Which of the crystals of space group Amm2 comes closest to the wanted density of states near the Fermi level

The search concerns 8 crystals of space group Amm2. The aim is to find one with a density of states near the Fermi level of 0.39 states/eV per atom ± 0.03 states/eV per atom, calculating the candidates one at a time with AM05 in VASP. Relaxation of the structures was done separately, with PBEsol, before the present calculations.

For all candidates, the mean atomic mass is known in advance. The values are as follows.

```
candidate  mean atomic mass (u)
FeNiB2                     34.0
ZrTiSi4                    41.9
LaHfCoAu                  143.3
Si7C                       26.1
TiVSi4                     35.2
LaZrCoAu                  121.5
LaNbCoAu                  121.9
FeCo                       57.4
```

Previous results for crystals of space group Amm2 relate the two properties. Those with a higher mean atomic mass mostly have a higher density of states near the Fermi level, and this directs the choice.

1. The calculation for Si7C, the first candidate, yields 0.10 states/eV per atom.
2. A value below the target calls for a higher mean atomic mass. The choice is FeCo, whose mean atomic mass is 57.4 u, and its result is 1.69 states/eV per atom.
3. Joining the last two results by a straight line gives a mean atomic mass of about 31.8 u for the target. FeNiB2, whose mean atomic mass is 34.0 u, is the nearest remaining choice and gives 0.49 states/eV per atom.

The search ends without a match. From the results so far and the rule guiding the search, the wanted crystal should have a mean atomic mass between 26.1 u and 34.0 u. None of the untried candidates falls in that interval. The closest result was that of FeNiB2, at 0.49 states/eV per atom.